Al2Ga2InP5 (I-4m2): biaxial strain in the (001) plane required for a specified density

For Al2Ga2InP5 (I-4m2), the biaxial strain in the (001) plane is varied until the density reaches 3.81 g/cm³ within 0.01 g/cm³. All runs use PBEsol in Quantum ESPRESSO 7.5. The workflow accepts -4.5, -3, -1.5 and 0 % as settings and no others.

Starting at -1.5 %, the run returns 3.68 g/cm³. -3 % is chosen next because the value is too low and stretching a crystal usually lowers its density. The calculation returns 3.74 g/cm³. The last two runs define a straight line that meets the target at about -4.7 %. The nearest possible setting, -4.5 %, yields 3.81 g/cm³. The result matches the target 3.81 g/cm³ within the tolerance, so no further runs are needed.